Calculations with rigid-ion Morse, performed in LAMMPS, are used to determine the biaxial strain in the (100) plane at which Ba3ZrTi2O9 (P4/mmm) attains an in-plane stress of -5.53 GPa, to within 1.00 GPa. The set of settings at which calculations were possible is limited to -3, -1.5, +1.5 and +3 %.

A first run is made at +3 %, giving 7.94 GPa. Given that the present result is too high, and given that more stretching needs more tensile stress, the appropriate next setting is -1.5 %. It gives -5.13 GPa. This value meets the target of -5.53 GPa within the tolerance, so no further runs are required.